For Ge2Sn2Se3S (Pm), the biaxial strain in the (001) plane is sought at which the density comes to 4.96 g/cm³, within 0.02 g/cm³. Each run is a calculation with rVV10 in the unnamed plane-wave code. The set of settings at which calculations were possible is limited to -1.5, 0, +1.5 and +3 %.

A first run is made at +1.5 %, giving 5.05 g/cm³. The search has so far produced a value that is too high. As stretching a crystal usually lowers its density, the next run is made at +3 %, which returns 4.95 g/cm³. The result is therefore within the tolerance, and the search concludes.